I search 12 films with (110) faces that contain selenium for an electron affinity of 4.07 eV, within 0.08 eV. Each candidate gets its own HSE06@PBE calculation in GPAW. The structures come from an earlier relaxation with PBE, not with the method used here. Here is the band gap for each candidate, as known from earlier calculations.

| candidate | crystal structure | film | band gap (eV) |
|---|---|---|---|
| Zn2TeSe(110) | – | 9 Å, Se at the surface | 2.1 |
| BaSe(110) | rock salt | 9.4 Å | 2.8 |
| ZnSe2(110) | Pa-3 | 6.7 Å | 1.6 |
| Na2Se(110) | antifluorite | 9.7 Å | 2.8 |
| CdSe(110) | – | 13 Å, Se at the surface | 1.8 |
| ZnBeSe2(110) | I-42d | 5.8 Å | 3.0 |
| Si4SeO7(110) | – | 12 Å, Se at the surface | 3.8 |
| SiSe2(110) | I-42d | 6.3 Å | 2.8 |
| Hg3TeSe2(110) | – | 7 Å, Se at the surface | 1.0 |
| MgSe(110) | rock salt | 5.8 Å | 1.0 |
| ZnSe(110) | zinc blende | 8.1 Å | 2.8 |
| GaAgSe2(110) | I-42d | 8.6 Å | 2.2 |

Among films with (110) faces that contain selenium, a larger band gap mostly goes with a smaller electron affinity, according to earlier results. That guides which candidate I try.

MgSe(110) goes first, at 4.18 eV. Since the result lies above the target, I pick ZnSe2(110), whose band gap is larger at 1.6 eV. It gives 4.08 eV. That is within the tolerance, so this is the crystal the search was for.